Using LAMMPS with EAM, we calculate the Young's modulus of one candidate at a time until one of the 15 crystals that contain nickel comes within 4.00 GPa of 173.94 GPa.

For each candidate, the volume per atom is known from previous calculations. We list these values first.

| candidate | volume per atom (Å³) |
|---|---|
| Ta8Ni3Pt (P422) | 16.00 |
| CoNi4Pd5 (P-6m2) | 13.25 |
| TiNi (CsCl type) | 14.15 |
| FeNi2Pt (R-3m) | 11.95 |
| FeNiPt2 (P4/mmm) | 12.73 |
| Fe3Ni7PdPt (Pmmm) | 11.66 |
| NiCu4 (C2/m) | 11.72 |
| FeNi2 (P2/m) | 10.45 |
| Fe2CoNi2Pt3 (Pmmm) | 12.22 |
| TaNi3 (I4/mmm) | 11.85 |
| Ta4Co7Ni (C2/m) | 12.98 |
| Ni4Pt (R-3m) | 11.63 |
| Ni12PdPt2 (C2/m) | 11.70 |
| FeNi6Pd (P4/mmm) | 11.54 |
| Fe7Ni3Pt4 (Pm) | 11.95 |

Among crystals that contain nickel, a larger volume per atom has mostly gone with a lower Young's modulus in earlier results. This tells us where to look first.

1. Our first calculation is for Fe2CoNi2Pt3, with a result of 128.27 GPa.
2. The result is below the target, so the next candidate should have a smaller volume per atom. We take Ni4Pt, whose volume per atom is 11.63 Å³, and get 179.29 GPa.
3. Fitting a straight line through the last two points, we aim for a volume per atom of about 11.69 Å³. That leads us to Ni12PdPt2 (11.70 Å³), which gives 177.92 GPa.

So this crystal fits the target within the tolerance, and we stop here.